# A search of crystals of space group Pc for a chosen minimum direct gap

This entry searches 16 crystals of space group Pc for one whose minimum direct gap is 3.6 eV to within 0.1 eV. Candidates are calculated one after another with PBEsol, using VASP. For each candidate the mean nearest-neighbour distance is already known from earlier calculations, and these values are collected in the following table.

| candidate | mean nearest-neighbour distance (Å) |
|---|---|
| Ga3InO6 | 1.97 |
| Al3InO6 | 1.90 |
| Zn2SiGeAs4 | 2.39 |
| NaInI2O6 | 1.92 |
| Na2BeSiO4 | 1.81 |
| Na2CaZrS4 | 2.60 |
| Ga4As3P | 2.40 |
| Li2AlGaO4 | 1.84 |
| CaZrHg2S4 | 2.55 |
| BeAg2SiO4 | 1.81 |
| BaHg2Si2Se7 | 2.42 |
| ZrTiO4 | 1.91 |
| HfGeO4 | 1.87 |
| PdPtI4 | 2.60 |
| Zn2SiGeP4 | 2.28 |
| Al4As3P | 2.41 |

The choice is guided by earlier results for crystals of space group Pc, in which the minimum direct gap mostly falls as the mean nearest-neighbour distance rises.

The crystal PdPtI4 comes first, and its minimum direct gap turns out to be 0.6 eV. Since the result lies below the target, the next candidate should have a smaller mean nearest-neighbour distance. The crystal ZrTiO4, with 1.91 Å, gives 2.9 eV. That is too low, so a crystal with a smaller mean nearest-neighbour distance is chosen next: Na2BeSiO4, whose mean nearest-neighbour distance is 1.81 Å. It gives 4.6 eV. By a linear estimate from the last two results, the target corresponds to a mean nearest-neighbour distance near 1.87 Å. The closest remaining candidate is HfGeO4 (1.87 Å), which yields 3.7 eV. This meets the target of 3.6 eV within the tolerance, so this crystal is the match, after four runs.